Which of 11 crystals that contain tin has a transverse speed of sound of 1.8 km/s, within 0.1 km/s? The transverse speed of sound is calculated with MACE-MPA-0 in MACE 0.3.16, one candidate at a time. The candidates are listed with their known mean atomic masses:

```
candidate             mean atomic mass (u)
MgSnP (P4/nmm)                       58.00
Ge2SnC (R3m)                         69.00
NiCu2Sn (Cmcm)                       76.12
Cu4Hg2GeSnTe8 (Amm2)                116.72
Sn5Te4Se (I4/mmm)                   118.29
NbSnC2 (P-4m2)                       58.91
KLaSn2O6 (P4/mmm)                    51.14
Ba2Sr2Si5Sn3 (Cm)                    78.87
Ba2RuSnO6 (C2/m)                     59.04
CuRu2Sn (Heusler)                    96.10
SiSnC2 (P-4m2)                       42.70
```

The selection was guided by earlier results for crystals that contain tin, according to which those with a higher mean atomic mass mostly have a lower transverse speed of sound.

For NiCu2Sn, taken first, the transverse speed of sound is found to be 2.2 km/s.

The value exceeds the target. A higher mean atomic mass is chosen, that of Ba2Sr2Si5Sn3 (78.87 u), giving 2.2 km/s.

To bring the value down, CuRu2Sn is calculated (mean atomic mass 96.10 u, higher): 2.6 km/s.

Departure from the rule of thumb at CuRu2Sn: the result moved away from the target. More than the mean atomic mass is involved. The search is continued. Since the result is too high, Sn5Te4Se follows, its mean atomic mass being higher at 118.29 u. It gives 1.8 km/s.

This matches the target within the tolerance, and the search ends with this crystal.